Adjustment of strain along [0001] under uniaxial stress to reach the required density of GaIn3Se4 (P3m1)

At which strain along [0001] under uniaxial stress does the density of GaIn3Se4 (P3m1) come to 5.525 g/cm³, within 0.004 g/cm³? LDA calculations in CP2K 2026.2 were used to find out. No runs could be made outside the settings -1, -0.5, 0, +0.5 and +1 %.

At 0 %, the initial run yielded 5.568 g/cm³.

The last result was too high. The next setting, +0.5 %, was chosen on the side indicated by the fact that stretching a crystal usually lowers its density. It gave 5.547 g/cm³.

The last two runs, joined by a straight line, indicated about +1.02 %. At +1 %, the closest available, the result was 5.525 g/cm³.

This satisfied the target value, 5.525 g/cm³, within the tolerance. The search was stopped after three runs.